Strain along [010] under uniaxial stress required for a specified maximum zone-centre phonon frequency without LO shift in Ga2BP3 (Cmc2_1)

The task is to determine the strain along [010] under uniaxial stress that brings the maximum zone-centre phonon frequency without LO shift of Ga2BP3 (Cmc2_1) to 702.8 cm⁻¹ within 1.0 cm⁻¹. All runs use r2SCAN in the unnamed plane-wave code. The set of permitted settings is -1.5, -0.75, 0, +0.75 and +1.5 %. Runs outside this set are not possible.

The search starts at 0 %, which gives 697.0 cm⁻¹.
Too low. To establish the direction, the next run is at +0.75 %, which gives 690.3 cm⁻¹.
A straight line through the last two runs reaches the target at about -0.65 %. The nearest available setting is -0.75 %, which gives 703.5 cm⁻¹.
The target of 702.8 cm⁻¹ is met within tolerance, and the search stops here.

All runs described above are listed below in the order in which they were made.

```
strain (%)	max. phonon at Γ, no LO shift (cm⁻¹)
0	697.0
0.75	690.3
-0.75	703.5
```